## Screening crystals of space group Pmmm that contain nitrogen for band gap

This section identifies which of 13 crystals of space group Pmmm that contain nitrogen has a band gap of 0.97 eV, within 0.08 eV. The band gap is calculated for one candidate at a time with r2SCAN in VASP 6.6.1.

The candidates and their previously known mean atomic mass are as follows.

| candidate | mean atomic mass (u) |
|---|---|
| YSc2BN4 | 31 |
| Ti2NbVN4 | 37 |
| HfTi3C2N2 | 47 |
| YAl3N4 | 28 |
| Zr5TiN6 | 49 |
| ZrHf3C3N | 85 |
| Sc3InN4 | 38 |
| Y3ScAl2N6 | 37 |
| Ti2NbN3 | 38 |
| Sc2GaInN4 | 41 |
| YSc5N6 | 33 |
| Al3InN4 | 31 |
| YSc2InN4 | 44 |

Earlier results for crystals of space group Pmmm that contain nitrogen show that those with a higher mean atomic mass mostly have a smaller band gap. This trend guides the choice of candidates.

The initial calculation, for Sc2GaInN4, yields 0.78 eV. A result below the target calls for a crystal with a lower mean atomic mass. The next candidate, Sc3InN4 (38 u), gives 0.95 eV. The result matches the target of 0.97 eV within the tolerance, so this is the crystal that was looked for.